Biaxial strain in the (111) plane as a means of setting the mean nearest-neighbour distance of FeSi (P2_13)

The aim is to identify the biaxial strain in the (111) plane for which FeSi (P2_13) exhibits a mean nearest-neighbour distance of 2.249 Å within 0.002 Å. The calculations employ LDA as implemented in VASP 6.6.1. The available runs are restricted to settings of -2, -1, 0, +1 and +2 %.

The first run, at -1 %, gives 2.241 Å. The current value is too low. As stretching a crystal usually moves its atoms apart, the appropriate next setting is 0 %, for which the calculation returned 2.249 Å. The result agrees with the target of 2.249 Å within the tolerance, which concludes the search.